## Searching films with (110) faces for a target ionisation energy

Calculations with PBE+D3 in CP2K are run on one candidate at a time to find which of 12 films with (110) faces has an ionisation energy of 4.995 eV, within 0.080 eV. The geometries come from an earlier relaxation with PBEsol and were kept as they were for the present calculations.

For each candidate, the band gap is already available from earlier calculations and is collected in the table that follows.

| candidate | crystal structure | film | band gap (eV) |
|---|---|---|---|
| Cd2Ge2As3N(110) | – | 8 Å, N at the surface | 0.56 |
| Cd2Ge2As3P(110) | – | 8 Å, P at the surface | 0.70 |
| InAs(110) | zinc blende | 15.1 Å | 0.49 |
| MgZnO2(110) | P4/mmm | 10.6 Å | 1.31 |
| Al2GaN3(110) | – | 9 Å, Ga at the surface | 0.40 |
| Na2BrCl(110) | P4/mmm | 14.4 Å | 4.65 |
| GaP(110) | zinc blende | 15.4 Å | 1.10 |
| SnSiO4(110) | C222_1 | 15.3 Å | 2.61 |
| RbK2Cl3(110) | I4/mmm | 12.7 Å | 4.97 |
| KHS(110) | P2_1/m | 9.5 Å | 3.23 |
| AlN(110) | – | 9 Å, Al at the surface | 1.10 |
| Cs2RbI3(110) | I4/mmm | 3.8 Å | 3.64 |

For films with (110) faces, earlier results show that the band gap and the ionisation energy mostly rise together, with a larger band gap usually meaning a higher ionisation energy. This pattern guided which candidates were tried.

The search starts with Na2BrCl(110), whose ionisation energy comes out at 6.694 eV.

To bring the value down, the search turns to SnSiO4(110), which has a smaller band gap of 2.61 eV. Its result is 8.515 eV.

The result for SnSiO4(110) moved away from the target, against the rule of thumb, which shows that the band gap is not all that matters. The search continues from here. Being above the target, this calls for a smaller band gap. The next candidate is therefore Al2GaN3(110), whose band gap of 0.40 eV leads to 4.568 eV.

A linear estimate from the last two results suggests a band gap of about 0.64 eV. Among the crystals not yet calculated, Cd2Ge2As3P(110) is the closest, at 0.70 eV, and its result is 5.034 eV.

That result matches the target of 4.995 eV, so this crystal is the one that was sought.